Which of the crystals that contain zinc comes closest to the target formation energy

We have been working through 12 crystals that contain zinc to find one with a formation energy of −0.873 eV/atom, within 0.100 eV/atom, by calculating the formation energy of each candidate in turn with PBEsol in VASP 6.6.1. The mean nearest-neighbour distance of each candidate is known from earlier calculations and is listed in the table below.

| candidate | structure | mean nearest-neighbour distance (Å) |
|---|---|---|
| ZnPbAsI | Pmm2 | 2.587 |
| Zn2Fe3Co3C2 | P4mm | 2.000 |
| Zn2Pb | antifluorite | 2.823 |
| ZnBeS2 | P6_3mc | 2.157 |
| MgZnAl2Ga2O8 | Imm2 | 1.938 |
| Nd2TiZnO6 | P4/mmm | 2.057 |
| Mg3ZnF8 | Pmmm | 1.991 |
| RbZnCO3F | P-6m2 | 1.726 |
| ZnHgSeSO8 | Pm | 1.674 |
| Zn6Te3Se2S | P3m1 | 2.460 |
| MgZnO2 | Cm | 1.970 |
| ZnAlAu | half-Heusler | 2.594 |

Within crystals that contain zinc, earlier results show the mean nearest-neighbour distance and the formation energy rising together for the most part, with a larger mean nearest-neighbour distance mostly meaning a higher formation energy, and this informed the order of the search. Our starting point was Zn6Te3Se2S, for which the calculation gave −0.513 eV/atom. The result was too high. We therefore chose a candidate with a smaller mean nearest-neighbour distance, ZnBeS2 with 2.157 Å, and obtained −0.905 eV/atom. The search therefore stopped with this crystal as the one being looked for.